We ask at which thickness of a film with (101) faces the electron affinity of HfO2 (P4_2/nmc) reaches 1.787 eV, within 0.006 eV. HSE06 calculations in the unnamed plane-wave code answer this. Calculations are available only at 5.8, 8.8, 11.7 and 14.6 Å.

The first run, at 14.6 Å, gives 1.837 eV. The search began at an end of the available settings. That result exceeds the target. The next candidate is 8.8 Å, on the only side left. It yields 1.784 eV. It matches the target of 1.787 eV within the tolerance. No further runs are needed.